For a set of 12 films with (100) faces, the task is to find one with an electron affinity of 4.17 eV, within 0.10 eV. Candidates are calculated one by one with HSE06 in the unnamed plane-wave code. The crystal structures had been relaxed with r2SCAN before these calculations. Values of band gap from earlier calculations are collected for all candidates in the following table.

```
candidate,crystal structure,film,band gap (eV)
Sc2GaN3(100),Cmc2_1,16.1 Å,1.861
FeAsSe(100),P2_1/c,10.7 Å,1.006
Sr2Ca2BiSbO(100),I4mm,4.8 Å,0.956
IrSnSe(100),P2_1/c,11.8 Å,0.507
CuSbS2(100),Pnma,15.0 Å,0.932
La2SbTe3(100),P4/nmm,8.8 Å,0.630
Cu2GeS3(100),Imm2,9.4 Å,1.004
KLaTiO4(100),P4/nmm,5.7 Å,3.853
Ag2S3(100),Fdd2,12.0 Å,1.954
Li2MgZrO4(100),I-4m2,10.5 Å,4.704
HfGeSe(100),P4/nmm,7.4 Å,0.173
YSc4N5(100),C2/m,18.8 Å,1.155
```

Among films with (100) faces, a larger band gap has mostly come with a smaller electron affinity in earlier results. The search used this to decide which candidate to try.

For the first candidate, Li2MgZrO4(100), the result is 1.46 eV. This is too low, so a crystal with a smaller band gap is next: Ag2S3(100), whose band gap is 1.954 eV. It gives 4.11 eV. The search stopped here, since this crystal gives the required value within the tolerance.